### Screening crystals that contain selenium for a chosen Fermi velocity

I look among 8 crystals that contain selenium for one with a Fermi velocity of 4.41 ×10⁵ m/s, to within 0.20 ×10⁵ m/s. Each candidate is calculated in turn with PW91 in SIESTA 5.4.2.

For each candidate the volume per atom is already known from earlier calculations, as follows.

| candidate | structure | volume per atom (Å³) |
|---|---|---|
| AuBiTeSe | R3m | 27.02 |
| Hg2SeS | R-3m | 23.18 |
| TiSe | WC type | 17.69 |
| TaInSe2 | P-6m2 | 24.96 |
| InTlSeS | P4/mmm | 26.07 |
| CdSe | rock salt | 23.62 |
| CoPtSeO | R3m | 14.32 |
| In2SeN | R-3m | 19.14 |

In earlier results for crystals that contain selenium, volumes per atom and Fermi velocities mostly rise together, a larger volume per atom with a higher Fermi velocity. That guides which candidate I try. Run 1 is AuBiTeSe, giving 6.66 ×10⁵ m/s. Too high. I switch to a smaller volume per atom, choosing CdSe at 23.62 Å³: 4.02 ×10⁵ m/s. Linear estimate: a volume per atom of about 24.12 Å³. Among the remaining crystals TaInSe2 comes closest at 24.96 Å³. It gives 4.44 ×10⁵ m/s. This is the crystal sought. Search finished after three runs.